### Search over share of Zn replaced by Cu for a target lattice parameter a of ZnO (P4_2/mnm)

Calculations (PET-OMat-S, UPET) are used to find at which share of Zn replaced by Cu the lattice parameter a of ZnO (P4_2/mnm) equals 5.640 Å, to within 0.004 Å. No settings other than 0, 6.25, 12.5 and 25 % can be run.

Run 1, at 25 %: 5.651 Å.

The first run was made at an end of the available range and gave a value that was too high, so only settings on one side remain. 12.5 % was run next and gave 5.631 Å. No available setting reaches 5.640 Å within the tolerance. The target falls between the results at 12.5 % and 25 %, two neighbouring settings. Of these, 12.5 % is closer, with 5.631 Å. A linear estimate between the two results places the target at about 18.1 %.